At which biaxial strain in the (0001) plane does the minimum direct gap of MgCdS2 (R-3m) reach 1.28 eV, within 0.01 eV? Calculations with LDA in SIESTA answer this. The available runs use -1.5, -0.75, 0, +0.75 and +1.5 %, and nothing lies in between.

The first run, at +0.75 %, gives 1.33 eV. We need a second point, because the value is too high and one run does not show the way. At 0 % we get 1.38 eV.

From a straight line through the last two points, the target lies at about +1.50 %. The nearest setting, +1.5 %, gives 1.28 eV. That is close enough to the target of 1.28 eV, and the search ends here.